For MgZnO2 (P3m1), we look for the biaxial strain in the (11-20) plane that gives a mean nearest-neighbour distance of 1.9740 Å within 0.0008 Å. The mean nearest-neighbour distance is calculated with rigid-ion Morse, using LAMMPS. For this question, the set of allowed settings is fixed: 0, +1, +2 and +3 %.

Starting at 0 %, the calculation gives 1.9700 Å.

The next run uses +1 % and gives 1.9741 Å. This choice follows from two facts: the value so far is too low, and stretching a crystal usually moves its atoms apart.

The target is reached at +1 %, where the result is 1.9741 Å. This required two runs.

Interpolated between the runs, the setting that gives exactly 1.9740 Å is about +0.98 %.